### Target density of La2MgSiO6 (R-3) and the corresponding biaxial strain in the (0001) plane

The question is at which biaxial strain in the (0001) plane the density of La2MgSiO6 (R-3) comes to 6.565 g/cm³, within 0.020 g/cm³. It was answered by calculations with HSE06 using VASP 6.6.1. Only the values -3.6, -2.4, -1.2 and 0 % can be sampled in the calculations.

At 0 %, the first calculation yielded 6.446 g/cm³. Because stretching a crystal usually lowers its density, a value that is too low indicates on which side the next setting should lie. Accordingly, -2.4 % was tried, with a result of 6.674 g/cm³. A straight line through the last two runs reaches the target at about -1.3 %. The nearest available setting, -1.2 %, gave 6.561 g/cm³. This lies within the tolerance, and the search was ended after three runs.